Finding the biaxial strain in the plane normal to [001] at which BN (P6_3/mmc) reaches a chosen volume per atom

Calculations with r2SCAN+rVV10 in the unnamed plane-wave code are used to find out which biaxial strain in the plane normal to [001] brings the volume per atom of BN (P6_3/mmc) to 8.3 Å³, to within 0.1 Å³. It should be kept in mind that runs are possible only at -4.4, -3.02, 0 and +2.4 %.

The first run, at 0 %, gives 8.8 Å³.

At this stage the value is too high. Since stretching a crystal usually gives it more volume, the search moved to -3.02 %, and the calculation there gave 8.3 Å³. The result is within the tolerance, so the search is complete after two runs.